Consider 14 crystals that contain barium. Using LAK in VASP, we calculate the formation energy candidate by candidate until one reaches -2.6970 eV/atom within 0.0500 eV/atom. From earlier calculations we have the volume per atom for each candidate. These values are shown below.

```
candidate      structure  volume per atom (Å³)
BaSrCd2          Heusler                  38.5
BaSn2PbO6           Pmm2                  14.2
BaCaTi2O6           Cmcm                  12.4
BaSrAgSbO6           I-4                  14.4
Ba3SeO2            P-3m1                  26.5
BaBIF4             F-43m                  19.3
BaZnAsF           P4/nmm                  22.2
BaSnB2O6             R-3                  13.1
BaHF        half-Heusler                  20.9
BaSrZrNbO6         F-43m                  14.5
KBaGeO3F           P-6m2                  21.5
BaSrPb2O6           Imm2                  15.9
BaSrScBiO6            R3                  14.7
Ba2TaAlO6          Fm-3m                  13.0
```

Earlier results for crystals that contain barium show that those with a larger volume per atom mostly have a higher formation energy, and we use this to guide the choice among the candidates.

Beginning with BaSrCd2, we find -0.3453 eV/atom.

Since the result is too high, we choose BaSrPb2O6, whose volume per atom of 15.9 Å³ is smaller. The calculation gives -1.9898 eV/atom.

This is too high, so we turn to a crystal with a smaller volume per atom: BaCaTi2O6, whose volume per atom is 12.4 Å³. It gives -3.4232 eV/atom.

The straight line through the two latest results meets the target at a volume per atom of about 14.2 Å³. Among the remaining crystals BaSn2PbO6, with 14.2 Å³, is closest, and its result is -2.1383 eV/atom.

A linear estimate from the last two points places the target at a volume per atom of roughly 13.4 Å³. We therefore take BaSnB2O6 (13.1 Å³), the nearest of those left, and obtain -2.6958 eV/atom.

With this result the search ends, since the crystal matches the target of -2.6970 eV/atom.